The pressure is sought at which the lattice parameter a of Mg2ZnC3N6 (C2/m) comes to 5.315 Å, to within 0.020 Å. Runs use HSE06 with the unnamed plane-wave code. Calculations are available only at 0, 4, 8 and 16 GPa.

The search begins at 8 GPa with a result of 5.463 Å.

So far the value is too high. It is known that pressure usually shortens the lattice parameters. Accordingly 16 GPa is tried next and yields 5.318 Å. With this run the target of 5.315 Å is reached within the tolerance, after two runs in all.